# The lattice parameter a of SrO (rock salt) as a function of share of Sr replaced by Ca

We seek the share of Sr replaced by Ca for which the calculated lattice parameter a of SrO (rock salt) equals 5.12 Å within 0.02 Å. All runs use PBEsol in Quantum ESPRESSO. The admissible settings are 0, 25, 50, 75 and 100 %, and no values between them are computed.

At 75 %, the starting point, the result is 4.87 Å. The value is too low. To learn which way it moves, a second run is made at 25 %, and the result is 5.05 Å. A straight line through the last two runs reaches the target at about 6 %. The nearest available setting is 0 %, which gives 5.12 Å. Since this value is within the tolerance, no further run is needed. In total, the search took three runs.

For reference, the runs described so far are listed below in chronological order.

| share replaced (%) | a (Å) |
|---|---|
| 75 | 4.87 |
| 25 | 5.05 |
| 0 | 5.12 |